Calculations with MACE-MPA-0 in MACE, one candidate at a time, are used to find which of 10 crystals of space group R3m has an elastic constant C12 of 31 GPa, allowing 4 GPa.

The table below gathers the volume per atom of each candidate, taken from earlier calculations.

| candidate | volume per atom (Å³) |
|---|---|
| Ga4BSb2As3 | 23.7 |
| MnCrTe2 | 31.9 |
| CoNi3Pd4 | 13.4 |
| ZnHg4S5 | 25.7 |
| Al2AsP | 21.9 |
| Ga7BiAs3N3 | 19.7 |
| SiGe9 | 23.0 |
| Zr3Ta4C7 | 11.9 |
| Cd4HgS5 | 26.5 |
| Al2In3As4P | 26.3 |

Among crystals of space group R3m, the volume per atom and the elastic constant C12 tend to move in opposite directions in earlier results, so a larger volume per atom points to a lower elastic constant C12. This helps decide where to look.

The first candidate is Al2AsP, and its elastic constant C12 comes out at 64 GPa. Since the value is above the target, the search moves to a crystal with a larger volume per atom, namely ZnHg4S5 (25.7 Å³), which gives 37 GPa. A straight line through the last two results puts the target at a volume per atom of about 26.5 Å³. Of the crystals left, Cd4HgS5 comes closest with 26.5 Å³, and it gives 41 GPa. The result for Cd4HgS5 does not follow the rule of thumb and ends up further from the target. Clearly the volume per atom is not everything, and the search proceeds. Since the value is above the target, the search moves to a crystal with a larger volume per atom, namely MnCrTe2 (31.9 Å³), which gives 31 GPa. With that, the target of 31 GPa is met within the tolerance, and the search has found its crystal after four runs.